**Finding a crystal with the wanted mean nearest-neighbour distance among crystals of four elements**

I looked for a crystal among 10 crystals of four elements with a mean nearest-neighbour distance of 2.78 Å, give or take 0.02 Å. Each candidate was calculated in turn with r2SCAN in VASP.

I had the mean atomic mass for every candidate beforehand. Here it is:

```
candidate   structure  mean atomic mass (u)
Ag2Au2SnSb       Pmm2                 141.7
TaNb2VN4         Pmm2                  59.2
Sr2FeBiO6       Fm-3m                  53.6
BaSrZr2O6       Fm-3m                  50.3
Sr2CuWO6        Fm-3m                  51.9
Zn2AlCuTe4       Aem2                  91.5
BaSr3Sn2O8         Cm                  54.7
PdPtIr2Si4         Pm                  99.8
GaIn4BN6           Cm                  52.0
Mg2ZnCdO4        P3m1                  36.3
```

For crystals of four elements, earlier results point to a pattern: a higher mean atomic mass usually comes with a larger mean nearest-neighbour distance. That is what I went by here.

The first candidate is Mg2ZnCdO4, and its mean nearest-neighbour distance comes out as 1.99 Å. That is too low, so next is a crystal with a higher mean atomic mass: Ag2Au2SnSb, with 141.7 u. It gives 2.79 Å. This is the crystal I was looking for, so the search ends here.